Screening crystals of three elements for a target minimum direct gap

I am looking for a crystal among 9 crystals of three elements whose minimum direct gap is 1.61 eV, give or take 0.09 eV. Each candidate is calculated separately with LDA in CP2K. I did not relax the structures in this step. They had been relaxed with PBE+D3(BJ) beforehand.

The mean atomic mass of each candidate is known in advance, as listed here.

| candidate | structure | mean atomic mass (u) |
|---|---|---|
| ScBN2 | R3 | 20.95 |
| ScB7N8 | Amm2 | 14.54 |
| B2PN | Pmm2 | 16.65 |
| AlB3N4 | Pmm2 | 14.43 |
| Mo2Se3S | P-3m1 | 76.81 |
| ScHS2 | Cmc2_1 | 27.52 |
| Ga8Se7S | P3m1 | 71.42 |
| AlB3N4 | Imm2 | 14.43 |
| V2Mo2O11 | R-3m | 31.32 |

Earlier results for crystals of three elements show that those with a higher mean atomic mass mostly have a smaller minimum direct gap. This relation guides the choice among the candidates. First run: AlB3N4 (Imm2), giving 2.73 eV. The value lies above the target, which points to a higher mean atomic mass. The next candidate is V2Mo2O11, with 31.32 u, and it yields 0.62 eV. Linear estimate from the last two results: a mean atomic mass of about 23.40 u. Nearest remaining candidate: ScBN2, with 20.95 u. Result: 0.54 eV. Contrary to the rule, ScBN2 ends up further from the target. Mean atomic mass does not decide everything, and the search goes on. Since the result is below the target, I picked a crystal with a lower mean atomic mass: ScB7N8, at 14.54 u. It gives 1.58 eV. This is the crystal I was looking for, so the search ends here.